From a pool of 14 crystals that contain bismuth, one candidate at a time is calculated with LDA in VASP, with the goal of finding an effective electron mass of 0.57 mₑ to within 0.04 mₑ.

The candidates are listed below together with their band gap, as obtained in earlier calculations.

```
candidate      structure  band gap (eV)
Ba6Na2BiAsO12        R-3           2.04
TaSn2BiO6            R-3           1.84
Cs2TlBiF6          Fm-3m           2.32
Sr2TaBiO6           I4/m           2.48
Li2SnBiAsS6           P3           0.36
Cs2LiBiCl6        P4/mmm           1.25
Ba6Na2BiSbO12        R-3           2.22
KTi2BiO6            Pmm2           2.38
Sn2Bi2O7           Fd-3m           2.64
Bi2TeSeS             R3m           0.65
ScAl2BiO6         P4/mmm           1.97
YGaBiN3             P3m1           0.49
LiBiF4              R-3m           4.16
K5AuBiP           P6_3mc           0.42
```

For crystals that contain bismuth, earlier data suggest that the effective electron mass is mostly larger where the band gap is larger, which is used to direct the search.

We begin with Bi2TeSeS, for which the effective electron mass is 0.13 mₑ. With the value too low, a larger band gap is sought, and ScAl2BiO6 (1.97 eV) is selected. It returns 0.56 mₑ. The target is reproduced within the tolerance, and this crystal is accordingly selected.